### Screening crystals that contain tin for a target minimum direct gap

Sought here is a crystal among 15 crystals that contain tin with a minimum direct gap of 2.30 eV, within 0.07 eV. Values come from r2SCAN+rVV10 in VASP 6.6.1, one candidate at a time. Already known for every candidate is its mean atomic mass, given here.

```
candidate  structure  mean atomic mass (u)
Mg2SiSnO6         R3                  29.1
GeSnSeS           Pm                  75.6
GeSnSeS       P2_1/m                  75.6
CaZnSn2O4       P4mm                  50.9
SnS2           I-42d                  60.9
GeSn3O4         P4mm                  61.6
Sn2OF2          C2/m                  58.3
Sn4TeSe3          Pm                 104.9
SnPbTe2         Amm2                 145.3
SnPBr           P3m1                  76.5
PtSn3S8         C2/m                  67.3
NaScSn2O6     P4/mmm                  40.1
ZrSnS4         P-3m1                  56.4
PtSnS4          P2/m                  73.7
Rb2SnBr6       Fm-3m                  85.5
```

Earlier results for crystals that contain tin show that those with a higher mean atomic mass mostly have a smaller minimum direct gap. This guides the choice. A first calculation, for Mg2SiSnO6, returns 4.47 eV. With the value too high, Sn4TeSe3 is tried next for its higher mean atomic mass of 104.9 u. Result: 0.99 eV. From the last two results, a straight line points to a mean atomic mass near 76.4 u. Running SnPBr, at 76.5 u, gives 1.34 eV. With the value too low, CaZnSn2O4 is tried next for its lower mean atomic mass of 50.9 u. Result: 2.01 eV. Drawing a straight line through the last two points suggests a mean atomic mass of roughly 39.8 u, so NaScSn2O6 (40.1 u) is next. It gives 2.86 eV. Between 40.1 u and 50.9 u is where the mean atomic mass of the wanted crystal should lie, judging by the results so far and the rule used for the search. No untried candidate lies in that range, so the search ends without a result. The closest value, 2.01 eV, belongs to CaZnSn2O4.